## On the choice of biaxial strain in the (001) plane for a specified minimum direct gap in InAlN2 (I-42d)

Calculations with PBEsol, carried out in VASP, are used to find the biaxial strain in the (001) plane at which InAlN2 (I-42d) has a minimum direct gap of 1.141 eV, to within 0.020 eV. At settings other than 0, +1.2, +2.4 and +3.6 %, no runs could be done.

The calculation at 0 % serves as a starting point and gives 1.367 eV.

The value from the first run is too high, and that run used the extreme setting. Accordingly, the search continues on the one remaining side with +1.2 %, which gives 1.271 eV.

A linear estimate from the last two results places the target near +2.8 %. The run is made at +2.4 %, the closest available setting, and yields 1.183 eV.

Since the result moved toward the target without reaching it, the next run is made further on, at +3.6 %. It yields 1.103 eV.

The settings +2.4 % and +3.6 % are adjacent, and the target of 1.141 eV lies between their results, but neither result falls within the tolerance. The closer of the two is +3.6 %, with 1.103 eV. Linear interpolation between them reaches the target at about +3.0 %.